### Matching a wanted volume per atom within crystals that contain gallium

This section describes a search over 14 crystals that contain gallium. The target is a volume per atom of 29.44 Å³, with a tolerance of 0.70 Å³, and each volume per atom is computed with optB88-vdW in VASP 6.6.1, one candidate at a time.

The table below lists the mean atomic mass of each candidate, which is already known.

```
candidate	mean atomic mass (u)
AlGaCu2O4 (P-3m1)	35.97
Ga4PN3 (P-43m)	43.99
Ga2InAs2P (P3m1)	72.51
Li2GaRh (F-43m)	46.63
AlGaIn2As2P2 (Fmm2)	67.27
ScGaSb2 (R-3m)	89.55
TiGaNi (P-62m)	58.76
Ga4SeC2S (I-4)	51.74
Sr2GaSbO6 (P4/mmm)	46.27
Ga2SeS (P-6m2)	62.62
GaInSbAs (P3m1)	95.31
LiGaTe2 (P-4m2)	82.97
CaAl2Ga2 (P-3m1)	46.70
GaTe (Cm)	98.66
```

Among crystals that contain gallium, a higher mean atomic mass mostly goes with a larger volume per atom, according to earlier results. This guided which candidate to try next.

Our first candidate, GaTe, gives a volume per atom of 31.30 Å³. Since the value is too high, the next choice is GaInSbAs, with a lower mean atomic mass of 95.31 u. Its result is 29.66 Å³. This crystal therefore meets the requirement, which completes the search after two runs.